Sought here is the thickness of a film with (110) faces that gives CdO (zinc blende) a band gap of 0.8 eV within 0.1 eV. The values come from PBE+D3 in GPAW. Geometries come from an earlier relaxation with PBEsol. Sampling is restricted to 5.4, 7.2, 9 and 10.8 Å, with nothing in between.

Starting at 9 Å yields 0.5 eV. With the value below target and no direction yet known, a run at 7.2 Å follows and yields 0.6 eV.

Not yet far enough. At 5.4 Å, further along, the value is 0.8 eV. This falls within the tolerance, so the search for 0.8 eV ends with three runs.